### Effect of strain along [010] under uniaxial stress on the transverse strain of MgCdSeS (Pmm2), with a target value in view

Using PBEsol in VASP 6.6.1, I look for the strain along [010] under uniaxial stress at which MgCdSeS (Pmm2) reaches a transverse strain of -0.19 %, within 0.04 %. The settings I can compute are limited to -1, -0.5, +0.5 and +1 %.

I start at -1 % and obtain 0.36 %.
The value so far is too high. Since a crystal that is stretched in one direction usually shrinks across it, I moved to -0.5 %, which gives 0.18 %.
A straight line through the last two runs reaches the target at about +0.53 %. The nearest available setting is +0.5 %, which gives -0.19 %.
This result lies within the tolerance of the target, and I stop after three runs.